Screening crystals that contain hafnium for a set value of longitudinal speed of sound

The search concerns 11 crystals that contain hafnium. The aim is to find one with a longitudinal speed of sound of 7.286 km/s ± 0.100 km/s, calculating the candidates one at a time with MACE-MPA-0 in MACE.

For all candidates, the mean atomic mass is known in advance. The values are as follows.

```
candidate,structure,mean atomic mass (u)
HfGeO4,I4_1md,52.52
HfTiS4,P2_1/m,59.10
CsYHf2O6,P4/mmm,67.48
HfZn2,cubic Laves,103.08
HfTa2Mo2C5,C2/m,79.23
Hf5NbN6,C2/m,89.12
HfTi2N3,P-3m1,52.71
LuY3Zr4Hf8,P-6m2,139.66
ZrHf2TiC2N2,P4/mmm,68.51
HfTaB2,P4/mmm,95.27
HfNb2CN2,P3m1,67.39
```

Previous results for crystals that contain hafnium relate the two properties. Those with a higher mean atomic mass mostly have a lower longitudinal speed of sound, and this directs the choice.

HfTa2Mo2C5 is calculated first and gives a longitudinal speed of sound of 7.043 km/s. This is too low, so a crystal with a lower mean atomic mass is next: ZrHf2TiC2N2, with 68.51 u. It gives 7.360 km/s. This crystal fulfils the condition. The search ends after two runs.